## Finding a target density of states near the Fermi level among crystals of four elements

Among 9 crystals of four elements, we look for one with a density of states near the Fermi level of 0.224 states/eV per atom, within 0.020 states/eV per atom. We calculate candidates one by one with r2SCAN in GPAW 26.7.0. We already know the volume per atom of each candidate from previous calculations. The values are as follows.

```
candidate    structure  volume per atom (Å³)
Al4CoNiPt2          Pm                13.277
VW2Si4Ge2         C2/m                13.765
Si3Ge3PbC         P3m1                20.668
TiTaNb2C4         P2/m                10.950
BaTaAsO2        P4/mmm                18.045
BaNbPO2         P4/mmm                17.350
Nb2Ru3MoSi3       Amm2                14.489
HfTiMoSi6           P2                14.470
TiNbAl2Ru4      P4/mmm                14.263
```

Earlier results for crystals of four elements show that those with a larger volume per atom mostly have a lower density of states near the Fermi level. We use this to guide the choice.

We start with Si3Ge3PbC, whose density of states near the Fermi level comes out at 0.069 states/eV per atom.

That is too low, so we turn to a crystal with a smaller volume per atom: BaTaAsO2, with 18.045 Å³. It gives 0.162 states/eV per atom.

We fit a straight line to the last two results and read off a volume per atom of about 16.296 Å³. Next is BaNbPO2, whose volume per atom of 17.350 Å³ is closest. It gives 0.219 states/eV per atom.

This crystal meets the requirement, and we end the search.